## The biaxial strain in the (001) plane at which AlP (zinc blende) reaches the minimum direct gap I was after

Using r2SCAN in VASP, I looked for the biaxial strain in the (001) plane at which the minimum direct gap of AlP (zinc blende) equals 3.70 eV to within 0.02 eV. Only the following settings could be computed: -1.6, -0.8, 0, +0.8 and +1.6 %.

At 0 %, the result is 3.94 eV.

Too high, but a single run does not show which way the value moves. A second run at +0.8 % gives 3.81 eV.

The linear estimate from the last two runs is about +1.48 %. The nearest setting I can use is +1.6 %, which gives 3.69 eV.

At +1.6 %, the result of 3.69 eV is close enough to 3.70 eV. It took three runs.